The task is to find the strain along [111] under uniaxial stress at which the uniaxial stress of CdTe (zinc blende) reaches 0.5 GPa, within 0.1 GPa. We answer it with PBE+D3(BJ) calculations in CP2K. Here the available settings are -1, -0.5, +0.5 and +1 %, and results exist for no others.

The first run, at +0.5 %, gives 0.2 GPa. We know that more stretching needs more tensile stress. With the value so far too low, this tells us to continue with +1 %, and that run yields 0.5 GPa. Since this lies within the tolerance of the target value, we stop here, having made two runs in total.